## Biaxial strain in the (111) plane required for a target mean nearest-neighbour distance in Fe3Ni (Cu3Au type)

This search determines the biaxial strain in the (111) plane that gives Fe3Ni (Cu3Au type) a mean nearest-neighbour distance of 2.4508 Å within 0.0060 Å. Each run is an EAM calculation in LAMMPS 22 Jul 2025. Results can be obtained for -3.6, -2.4, -1.2 and 0 %, and for no setting in between or beyond.

At 0 %, the first calculation gives 2.4622 Å.
The value so far is too high. Since stretching a crystal usually moves its atoms apart, the next setting is −1.2 %, which gives 2.4326 Å.
The search ends without a setting inside the tolerance. Of the two neighbours −1.2 % and 0 %, which bracket 2.4508 Å, the closer result comes from 0 %, with 2.4622 Å. Interpolating linearly between them gives about −0.5 %.